Setting the mean nearest-neighbour distance of Zn4CdTe5 (Cm) by share of Zn replaced by Mg

At which share of Zn replaced by Mg does the mean nearest-neighbour distance of Zn4CdTe5 (Cm) come to 2.684 Å, within 0.010 Å? Calculations with PBEsol in VASP answer this. Runs are available only at the following settings: 0, 12.5, 62.5, 87.5 and 100 %.

The first run, at 0 %, gives 2.641 Å. First run at an extreme setting: value too low. Remaining settings are all on one side. Next run: 12.5 %, result 2.648 Å. By a linear estimate, the target lies at about 77 %. Running at the nearest available setting, 87.5 %, gives 2.758 Å. Since the target falls between the values at 12.5 % and 87.5 %, 62.5 % is chosen next. Result: 2.711 Å. The results for the adjacent settings 12.5 % and 62.5 % enclose 2.684 Å, yet each lies outside the tolerance. The closest result belongs to 62.5 % and amounts to 2.711 Å. Joining the two results by a straight line gives an estimate of about 41 % for the target.